Which of these 11 crystals of space group P4/nmm reaches a minimum direct gap of 3.33 eV, within 0.08 eV? We find out by running rVV10 in the unnamed plane-wave code on one candidate after another.

Earlier calculations give us the formation energy of every candidate, listed below.

| candidate | formation energy (eV/atom) |
|---|---|
| SnPbCl4 | -1.203 |
| MgZnSn2O4 | -1.638 |
| CdSnBr4 | -0.777 |
| ZnSnO2 | -1.306 |
| MgSnS2 | -0.841 |
| SnPbF4 | -2.453 |
| BaSnBr4 | -1.733 |
| SnO | -1.441 |
| Pb2SeS | -0.630 |
| SnPbBr4 | -0.987 |
| BiBrO | -1.376 |

The choice is guided by earlier results for crystals of space group P4/nmm, in which those with a higher formation energy mostly have a smaller minimum direct gap.

1. We begin with SnO, which gives 2.03 eV.
2. Since the result is below the target, we pick SnPbF4, with a lower formation energy of -2.453 eV/atom. Result: 3.34 eV.

That matches 3.33 eV within the tolerance, so this crystal is our answer.